## Screening films with (11-20) faces to match a target ionisation energy

Which of 10 films with (11-20) faces had an ionisation energy of 6.65 eV, within 0.08 eV? To find out, we calculated the ionisation energy of one candidate at a time, using HSE06@PBE in GPAW. All structures had been relaxed with PBE before we ran the calculations described here. The following table shows the band gap for each candidate, taken from earlier calculations.

```
candidate	crystal structure	film	band gap (eV)
Y2Te2O(11-20)	P-6m2	4.0 Å	1.678
GaAlAs2(11-20)	R3m	12.2 Å	1.616
ZnTe(11-20)	wurtzite	4.3 Å	3.478
CaCd2As2(11-20)	P-3m1	6.7 Å	0.700
AlH3(11-20)	R-3c	6.7 Å	3.336
MgCdSeS(11-20)	R3m	6.3 Å	3.063
GaInN2(11-20)	R3m	10.2 Å	1.405
AlGaBiSb(11-20)	–	9 Å, Bi at the surface	1.025
AlInAs2(11-20)	R3m	4.2 Å	2.409
Li4CdP2(11-20)	R-3m	4.4 Å	2.000
```

Our choice was guided by earlier results for films with (11-20) faces. In those, a larger band gap had mostly come with a higher ionisation energy.

We started with AlInAs2(11-20). Its ionisation energy was 5.77 eV.

We were below the target. Following the rule of thumb, we tried AlH3(11-20), whose band gap of 3.336 eV is larger. The result was 7.20 eV.

Using a linear estimate from the last two results, we expected the target at a band gap of about 2.979 eV. Among the remaining candidates, MgCdSeS(11-20) was nearest, at 3.063 eV. It gave 6.65 eV.

This crystal met the target of 6.65 eV within the tolerance, so we stopped.